### A crystal with a chosen minimum direct gap among crystals of space group Cm

Among 10 crystals of space group Cm, one with a minimum direct gap of 0.678 eV is sought. The tolerance is 0.040 eV. Candidates are calculated one after the other with r2SCAN+rVV10 in VASP. Relaxation of the structures was done first, with r2SCAN+D3(BJ).

For all candidates, the mean atomic mass is known in advance. The values follow.

```
candidate,mean atomic mass (u)
Mo4Se7S,80.7
InB4As2N3,35.0
Mo3TeSeS4,69.2
In2TeSe,109.1
W4TeSe4S3,106.3
In8Se5S3,88.1
In4Bi2Te8Se,131.8
BiSb5Te9,131.1
W4SeS7,86.6
TiSn3SeS7,58.9
```

The candidates are crystals of space group Cm. For such crystals of space group Cm, earlier results link a higher mean atomic mass with a smaller minimum direct gap in most cases. The choice relies on this link. The search starts with W4SeS7. The result is 1.673 eV. The result is too high. Next comes In4Bi2Te8Se, with a higher mean atomic mass of 131.8 u. Its value is 0.448 eV. Linear estimate: the target lies at a mean atomic mass of about 123.3 u. Among those left, BiSb5Te9 is closest, with 131.1 u. It gives 0.329 eV. For BiSb5Te9, the value went the wrong way. The rule of thumb failed here. The mean atomic mass alone does not decide. The search continues. To raise the result, I turned to In2TeSe, which has a lower mean atomic mass of 109.1 u. Its result is 0.672 eV. This is the crystal sought. The search is complete.